### Finding the pressure that gives Li6Br3N (Fm-3m) a chosen change in volume per atom

The task is to find the pressure at which Li6Br3N (Fm-3m) has a change in volume per atom of -10.90 %, give or take 0.80 %. We use PBEsol in Quantum ESPRESSO and try one setting after another. Only 4, 8, 12 and 16 GPa are available as settings for the runs, and any answer must be chosen from among them.

We begin with a first run at 16 GPa, which gives -25.96 %.

Since the first run sat at the edge of the available settings and its value was too low, all remaining candidates lie on one side. Of these, 12 GPa comes next, and it gives -22.18 %.

That step helped, though not enough. Going further, to 8 GPa, we get -17.36 %.

The last two runs define a straight line that crosses the target at around 2.6 GPa. At 4 GPa, the closest setting to that, the result is -10.68 %.

The result lies within the tolerance, which means the search is finished. Reaching -10.90 % took four runs.